Density of crystals of space group P4/mbm: screening for a target value

Target: density of 6.409 g/cm³, within 0.080 g/cm³, among 10 crystals of space group P4/mbm. Method MACE-MPA-0+D3(BJ), program MACE, one candidate per run. Known mean atomic masses of the candidates:

```
candidate,mean atomic mass (u)
NaTaO3,50.4
SrHfO3,62.8
SrSnO3,50.9
NaSbO3,38.5
Sr2ZrHfO6,54.1
LiTaO3,47.2
SrTiO3,36.7
NaNbO3,32.8
Sr2HfTiO6,49.8
SrZrO3,45.4
```

Earlier results for crystals of space group P4/mbm show that those with a higher mean atomic mass mostly have a higher density. This trend, which holds for crystals of space group P4/mbm, was used to guide the choice.

For SrZrO3, taken first, the density is found to be 5.316 g/cm³. Since the result is too low, Sr2ZrHfO6 follows, its mean atomic mass being higher at 54.1 u. It gives 6.450 g/cm³. This matches the target within the tolerance, and the search ends with this crystal.